Which of the 10 crystals of space group P-3m1 that contain oxygen reaches a band gap of 3.422 eV, within 0.100 eV? The candidates are calculated in turn with PBE, using SIESTA. The table below lists the formation energy of every candidate, taken from earlier calculations.

| candidate | formation energy (eV/atom) |
|---|---|
| Cu2GePbO4 | -0.6816 |
| Mg3ZnO4 | -2.3693 |
| Ti2AlIn3O9 | -2.0787 |
| La3AlGa2O9 | -2.8869 |
| Zr2HfO6 | -3.4551 |
| K3NaCr2O8 | -2.1957 |
| Ca2Li2Mg2O5 | -2.5622 |
| Sr2Li2Mg2O5 | -2.4100 |
| SrNbAl2O6 | -2.7542 |
| Ba2Li2Mg2O5 | -2.2286 |

Since earlier results for crystals of space group P-3m1 that contain oxygen show that a higher formation energy mostly comes with a smaller band gap, the candidates are chosen with this in mind.

1. Starting with Cu2GePbO4, the band gap is found to be 0.000 eV.
2. The result falls short of the target. The next candidate therefore has a lower formation energy: Ba2Li2Mg2O5 (-2.2286 eV/atom), which gives 1.729 eV.
3. Since the value lies below the target, La3AlGa2O9 follows, with its lower formation energy of -2.8869 eV/atom. It yields 3.368 eV.

Since this is within the tolerance, this crystal is the one that was looked for.